Finding the biaxial strain in the (100) plane that gives Ti2VCrC4 (C2/m) a chosen strain normal to the plane

Which biaxial strain in the (100) plane gives Ti2VCrC4 (C2/m) a strain normal to the plane of -1.01 %, within 0.10 %? We find out by calculation with PBEsol in VASP 6.6.1. Only the settings -1.6, -0.8, +0.8 and +1.6 % are open to us.

The first run, at -0.8 %, gives 0.50 %. So far the value is too high. We know that a crystal that is stretched in a plane usually gets thinner across it. The search therefore moves to +0.8 %. The result is -0.51 %. A linear estimate from the last two runs points to about +1.59 %. The closest setting we can use is +1.6 %. The result there is -1.02 %. That result is close enough to the target of -1.01 %. The search stops here.